# A search over share of Ge replaced by Sn for a chosen lattice parameter c of Si7Ge (Cmm2)

This search concerned the share of Ge replaced by Sn needed for Si7Ge (Cmm2) to reach a lattice parameter c of 9.594 Å, within 0.020 Å. The lattice parameter c was calculated with PET-MAD-S 1.6, using UPET. Only the settings 0, 33.3, 66.7 and 100 % were available for the runs.

Starting at 0 %, the first result was 9.500 Å. Since the first run was at the limit of the range and gave too low a value, every remaining candidate lay on one side of it. The following run used 33.3 % and returned 9.585 Å. Since this fell within the tolerance, the search stopped after two runs.